Searching crystals of space group R-3 that contain oxygen for a target mean nearest-neighbour distance

We look among 12 crystals of space group R-3 that contain oxygen for a mean nearest-neighbour distance of 2.1571 Å, within 0.0100 Å. The mean nearest-neighbour distance is computed for a single candidate at a time, using PBEsol in VASP 6.6.1. One property is known from the start: the mean atomic mass. The table lists it for every candidate.

\begin{tabular}{lr}
\hline
candidate & mean atomic mass (u) \\
\hline
Ti2AlFeO6 & 27.5 \\
TlSbO3 & 74.8 \\
Li8HfO6 & 22.0 \\
AgPO3 & 37.4 \\
Ba2LaRuO6 & 61.1 \\
MgZrB2O6 & 23.3 \\
La2MnCdO6 & 54.1 \\
TaNbCu2O6 & 49.7 \\
TiMnO3 & 30.2 \\
TeSeO6 & 37.8 \\
La2TeO6 & 55.7 \\
TaNbAg2O6 & 58.6 \\
\hline
\end{tabular}

Earlier results give a useful hint, at least for crystals of space group R-3 that contain oxygen. The mean atomic masses and mean nearest-neighbour distances mostly move together. So a candidate with a higher mean atomic mass likely has a larger mean nearest-neighbour distance. The first candidate is La2TeO6. Its mean nearest-neighbour distance comes out at 2.0288 Å. That is too low. So the next crystal should have a higher mean atomic mass. We pick Ba2LaRuO6, with 61.1 u. It gives 2.1563 Å. The result is within the tolerance of the target value. This crystal is the answer.